Task: find the biaxial strain in the (001) plane at which the mean nearest-neighbour distance of Cu3Sn (Pmmn) reaches 2.6466 Å, within 0.0007 Å. Calculations use PBE in GPAW. Runs are possible at -1.6, -0.8, 0, +0.8 and +1.6 % only.

Run 1 at 0 % gives 2.6497 Å. The last result was too high. The next step follows because stretching a crystal usually moves its atoms apart. It is -0.8 %, which gives 2.6463 Å. This is within the tolerance. The search ends after two runs.